A crystal with a target density among crystals that contain vanadium

The target is a density of 8.025 g/cm³, within 0.100 g/cm³, among 8 crystals that contain vanadium. Each candidate's density is calculated in turn with r2SCAN in VASP 6.6.1.

Below is the mean atomic mass of each candidate, which is already known.

```
candidate     structure  mean atomic mass (u)
ZrTiV2Si4          Pmm2                 44.16
HfTaVC2             R3m                 86.88
ZrVCN               R3m                 42.05
VB2            P6_3/mmc                 24.19
Ti5V2C2N5           R3m                 31.09
VFeSb      half-Heusler                 76.18
VNiP       half-Heusler                 46.87
ZrVSi4               P2                 42.42
```

Among crystals that contain vanadium, a higher mean atomic mass has mostly gone with a higher density in earlier results. That guided the choice here.

The first candidate is ZrVSi4, with a density of 4.830 g/cm³. Since the value is too low, the next choice is HfTaVC2, whose mean atomic mass is higher at 86.88 u. The result is 11.548 g/cm³. The value is too high, so a lower mean atomic mass is needed. VNiP, at 46.87 u, gives 5.851 g/cm³. Below the target. VFeSb has a higher mean atomic mass, 76.18 u, and gives 7.966 g/cm³. This is the crystal I was looking for, so the search ends here.